At which biaxial strain in the (0001) plane does Al4Ni2AgRu (R-3m) reach a density of 6.46 g/cm³, within 0.02 g/cm³? We settle this with PBE calculations done in VASP. We can run the calculation at 0, +1.2, +2.4 and +3.6 %, but not at settings between these values.

The search begins at 0 %, with a result of 6.65 g/cm³.

Our current value was too high. Physics helps here: stretching a crystal usually lowers its density. That fixes the side of the next setting, +2.4 %, and the run there gave 6.45 g/cm³.

The value is within the tolerance, and we stopped the search at this point, after two runs in total.

Interpolated between the calculated points, the value 6.46 g/cm³ is reached at roughly +2.28 %.